Biaxial strain in its plane needed for a chosen film height in BiSbTe3 (single layer)

For BiSbTe3 (single layer), I need the biaxial strain in its plane that brings the film height to 7.463 Å, within 0.020 Å. The runs use PBEsol in GPAW. I have no settings other than -3, -1.5, 0, +1.5 and +3 % to work with.

I start at -3 %. It gives 7.700 Å. Since the first run sat at an extreme setting and gave too high a value, only one direction is left to search. The next run used 0 %. It gave 7.460 Å.

This result is within the tolerance, so no further runs are needed. Interpolating between runs, I expect exactly 7.463 Å at about -0.04 %.